### Setting the Fermi velocity of ZrTaSiC (R3m) through the choice of pressure

We look for the pressure that brings the Fermi velocity of ZrTaSiC (R3m) to 4.616 ×10⁵ m/s, to within 0.007 ×10⁵ m/s, with LAK calculations run in VASP. Before the property calculations, each structure was relaxed with PBE. Only 0, 3, 6 and 9 GPa are available as settings for the runs.

A first calculation at 0 GPa yields 4.553 ×10⁵ m/s.

An extreme setting was tried first. Its result falls short of the target, which leaves settings on one side only. Next: 3 GPa, with 4.614 ×10⁵ m/s. That meets the target 4.616 ×10⁵ m/s within the tolerance. Search complete after two runs.